# Picking a crystal with a given minimum direct gap from crystals that contain aluminium

Goal: among 11 crystals that contain aluminium, find one whose minimum direct gap is 2.23 eV, allowing 0.10 eV either way. We run vdW-DF in SIESTA for one candidate at a time.

We already have the mean atomic mass for each candidate, so we list it here:

| candidate | structure | mean atomic mass (u) |
|---|---|---|
| Sc3AlInN5 | Cm | 34.67 |
| Al2O3 | C2/m | 20.39 |
| ScAlGa2N4 | R3m | 33.43 |
| AlB3N4 | P-43m | 14.43 |
| AlB5N6 | Amm2 | 13.76 |
| Al3GaO6 | R3 | 24.67 |
| Al2O3 | R-3 | 20.39 |
| GaAlN2 | P-4m2 | 31.18 |
| LaAlO3 | I4/mcm | 42.78 |
| Al4C3 | R-3m | 20.57 |
| AlCuO2 | P6_3/mmc | 30.63 |

For crystals that contain aluminium, earlier results suggest that the mean atomic mass and the minimum direct gap tend to move in opposite directions: a higher mean atomic mass mostly means a smaller minimum direct gap. That guides which candidate to try. Our first calculation is for AlB5N6. The result is 3.24 eV. The result is above the target, so we move to a higher mean atomic mass and try Al4C3, at 20.57 u. It gives 2.22 eV. This is close enough to the target of 2.23 eV, so the search ends with this crystal after two runs.